### Transverse speed of sound across crystals of space group P1 that contain gallium: searching for a target value

The question is which of 12 crystals of space group P1 that contain gallium has a transverse speed of sound of 2.5 km/s, within 0.1 km/s. The transverse speed of sound is calculated with PET-MAD-S 1.6 in UPET, one candidate at a time. Here are the candidates with their mean atomic mass, which is known beforehand.

| candidate | mean atomic mass (u) |
|---|---|
| HfZn3AlGa2 | 77.3 |
| ScGa4In3N8 | 48.8 |
| Al2Ga3InAs2N4 | 48.7 |
| AlGaCu2SeS3 | 49.9 |
| Sc4AlGa2BN8 | 29.3 |
| Ga4B2Sb3P3 | 63.2 |
| AlGa2As2P | 57.9 |
| Al3GaPN3 | 28.0 |
| AlGaIn6P8 | 64.6 |
| Ga4In4As3P5 | 69.9 |
| Sc3Ga4InN8 | 40.0 |
| Al7GaP4N4 | 27.4 |

What helps in picking candidates is that, for crystals of space group P1 that contain gallium, earlier results mostly pair a higher mean atomic mass with a lower transverse speed of sound.

The calculation for Sc4AlGa2BN8, the first candidate, gives 4.5 km/s. We are above the target, so I chose Ga4In4As3P5, which has a higher mean atomic mass (69.9 u). The calculation gives 2.7 km/s. A linear estimate from the last two results suggests a mean atomic mass of about 74.4 u. Among those left, HfZn3AlGa2 is closest with 77.3 u. Its result is 2.6 km/s. So this crystal is the one, found after three runs.